Adjusting the thickness of a film with (110) faces to obtain a target ionisation energy for GaAs (zinc blende)

To locate the thickness of a film with (110) faces giving an ionisation energy of 4.927 eV (within 0.009 eV) for GaAs (zinc blende), a series of PBE+D3(BJ) calculations was run in VASP. The grid of settings comprised 4, 6, 8 and 10.1 Å only.

A first calculation was made at 10.1 Å and gave 4.872 eV. The starting run was made at the end of the available range, and its value was too low. Only settings on one side were left, and 6 Å was tried next. It gave 4.928 eV. With this result inside the tolerance, the search ended.